**The effective hole mass of crystals of space group Cm that contain sulfur: locating a crystal with a wanted value**

The task is to find which of 12 crystals of space group Cm that contain sulfur has an effective hole mass of 0.8 mₑ, within 0.1 mₑ. For this, the effective hole mass of one candidate after another is calculated with PBE, using GPAW.

For each candidate, the band gap has been calculated before. The values are as follows.

| candidate | band gap (eV) |
|---|---|
| Cd2TeS | 0.45 |
| In2TeS | 0.80 |
| Cd6Te3Se2S | 0.30 |
| Mg3Zn2Cd3Se3S5 | 1.52 |
| CaSiGe2S5 | 0.51 |
| MgZn4Cd3Se3S5 | 1.20 |
| Zn6TeS5 | 0.76 |
| Mg3SnPb2Se3S3 | 0.67 |
| ZnCdHg2S4 | 0.35 |
| RbNaAu6S4 | 1.04 |
| Ag2P2TeS5 | 1.06 |
| Ge5Te3SeS | 0.60 |

The choice of candidates can be guided by earlier results for crystals of space group Cm that contain sulfur. In those, the effective hole mass was mostly larger when the band gap was larger.

First, RbNaAu6S4 is calculated, and a value of 1.8 mₑ is found. The result lies above the target. For this reason Cd6Te3Se2S is taken next, as its band gap is smaller (0.30 eV). A value of 0.1 mₑ is obtained. A linear estimate from the last two results gives a band gap of about 0.60 eV for the target. Among those left, Ge5Te3SeS is nearest with 0.60 eV. It gives 0.2 mₑ. The value is too low. The next candidate is therefore Zn6TeS5, whose band gap of 0.76 eV is larger, and 0.3 mₑ is found for it. The result lies below the target. For this reason In2TeS is taken next, as its band gap is larger (0.80 eV). A value of 0.9 mₑ is obtained. The crystal that was sought has thus been found.